### Screening crystals that contain calcium for a target formation energy

One of 10 crystals that contain calcium is wanted with a formation energy of −2.702 eV/atom, within 0.080 eV/atom. Candidates are calculated one at a time with SevenNet-l3i5, using SevenNet. What earlier calculations tell us about the volume per atom of the candidates is summarised in this table.

```
candidate	volume per atom (Å³)
CaPbSb4O12 (P-31m)	14.6
Ba2CaZr2HfO9 (Amm2)	14.9
BaCaHf2O6 (P4/mmm)	14.3
Ca2ZrTiO6 (I4/m)	12.5
CaRuSeO2 (P4/mmm)	16.3
BaCaNb2O6 (Amm2)	13.9
Ca4AgAuO6 (C2/m)	14.3
Ca6SiSnO2 (P4/mmm)	21.9
BaCaZr2O6 (Cmmm)	14.7
Na4CaCS (P-6m2)	21.6
```

Past results for crystals that contain calcium suggest that a larger volume per atom mostly comes with a higher formation energy. The search leans on that tendency when picking candidates. First in line is Ca2ZrTiO6, with a calculated formation energy of −3.145 eV/atom. The result falls short, which calls for a crystal with a larger volume per atom. The choice falls on BaCaNb2O6, at 13.9 Å³, and the calculation gives −2.715 eV/atom. The result sits close enough to the target to settle the matter, and the search ends with this crystal after two runs.